Candidates from 13 crystals that contain sulfur are calculated one by one with mBJ in VASP until one has a minimum direct gap of 3.3 eV within 0.1 eV. Prior to these calculations, the structures were relaxed with PBEsol.

The mean atomic mass of each candidate is already known:

```
candidate  structure  mean atomic mass (u)
Zn5TeSe3S       Imm2                 72.35
ZnCdSeS         P3m1                 72.21
CdPbS2          P3m1                 95.93
Li2LaBiS4       C2/m                 61.25
Pb2SeS          R-3m                131.36
CdZnS2            Cm                 60.48
Zn2BeSeS2       P3m1                 47.14
NaSbS3           R3c                 48.19
CuAgS           Cmcm                 67.83
Zn3SeS2         P3m1                 56.54
CdHgS2           R3m                 94.28
SrCdS2O8        Amm2                 32.68
Mg2SeS            Cm                 39.91
```

The choice uses the trend found earlier for crystals that contain sulfur: a higher mean atomic mass mostly comes with a smaller minimum direct gap.

First, ZnCdSeS is calculated, giving 2.1 eV.

Since the result is too low, we turn to a lower mean atomic mass and take Zn3SeS2 (56.54 u). It gives 3.1 eV.

A straight line through the last two results puts the target at a mean atomic mass of about 53.41 u. Of those left, NaSbS3 (48.19 u) comes nearest and gives 0.7 eV.

NaSbS3 moved away from the target despite the rule of thumb, showing that the mean atomic mass does not decide alone. The search continues. Being too low, the result calls for a lower mean atomic mass. SrCdS2O8, with 32.68 u, gives 6.6 eV.

Linearly, the last two results point to a mean atomic mass of about 41.36 u. Among the remaining candidates, Mg2SeS (39.91 u) is closest. It gives 4.3 eV.

The straight line through the last two results reaches the target near a mean atomic mass of 43.05 u. The nearest candidate left is Zn2BeSeS2 (47.14 u), with 3.3 eV.

It is thus the crystal sought, identified after six runs.